The question is at which biaxial strain in the (001) plane the band gap of ZnSn7O8 (Pmm2) reaches 0.525 eV, within 0.006 eV. It is answered by LDA calculations in GPAW 26.7.0. The crystal structures had been relaxed with r2SCAN+D3(BJ) before these calculations. Runs can be performed at the following settings only: -1.5, -1, -0.5 and 0 %.

At 0 %, a value of 0.634 eV is found in the first run. Too high a value was returned by the first run, made at an extreme setting. This left settings on a single side, of which −1 % was taken next. It gave 0.556 eV. About −1.40 % is obtained as a linear estimate from the last two runs. −1.5 % is the nearest setting available, and 0.521 eV is found there. Since the tolerance is satisfied, the search stops at this point, after three runs.